Finding the strain along [1-100] under uniaxial stress that gives TaSe2 (R-3m) a chosen density

For TaSe2 (R-3m), the strain along [1-100] under uniaxial stress is varied until the density reaches 8.243 g/cm³ within 0.006 g/cm³, with each run calculated by r2SCAN+D3(BJ) in VASP 6.6.1. At settings other than 0, +0.8, +1.6 and +2.4 %, no runs could be done.

We start at 0 %, which gives 8.369 g/cm³. Up to this point the value was too high. It is known that stretching a crystal usually lowers its density, so the search moved to +0.8 % and obtained 8.324 g/cm³. The last two runs give a linear estimate of about +2.24 %. The nearest setting to this is +2.4 %, where the result is 8.241 g/cm³. This meets the target within the tolerance, which ended the search.